### Using the thickness of a film with (11-20) faces to bring the ionisation energy of Cd2PI (P3m1) to a chosen value

The question was at which thickness of a film with (11-20) faces the ionisation energy of Cd2PI (P3m1) would reach 4.977 eV, within 0.040 eV, and we answered it with revTPSS calculations in VASP. The geometries came from an earlier relaxation with PBEsol. Only the settings 4.3, 6.5, 8.7 and 10.9 Å are admissible for the calculations.

At 6.5 Å, the starting point, the calculation gave 5.356 eV. That was too high, and from one run we could not tell which way to move, so we ran a second one at 8.7 Å. It gave 5.246 eV.

The last change helped but fell short, so the next run went further, at 10.9 Å, and gave 4.959 eV. That was within the tolerance, so we stopped there.

All of the runs from above are collected in the table below, first to last.

```
thickness (Å),ionisation energy (eV)
6.5,5.356
8.7,5.246
10.9,4.959
```